To find a volume per atom of 19.1 Å³ within 0.2 Å³ among 9 crystals of space group R-3, candidates are calculated one at a time with r2SCAN in the unnamed plane-wave code.

The mean atomic mass of each candidate is already known:

```
candidate  mean atomic mass (u)
Hf3Ni4                      110
Na2TaNbO6                    42
NaBiO3                       56
ZrMoH2O6                     29
Y2CdSiO6                     41
Lu2CdSiO6                    59
MnFeF6                       28
Hf3Au4                      189
Li2TaVO6                     34
```

Earlier results for crystals of space group R-3 show that those with a higher mean atomic mass mostly have a larger volume per atom, which guides the choice. We start with MnFeF6, whose volume per atom comes out as 14.2 Å³. Since the result is too low, we turn to a higher mean atomic mass and take Hf3Ni4 (110 u). It gives 15.0 Å³. The value falls short of the target, so Hf3Au4, with a higher mean atomic mass of 189 u, comes next and gives 19.1 Å³. The search therefore ends here, with this crystal as the one sought.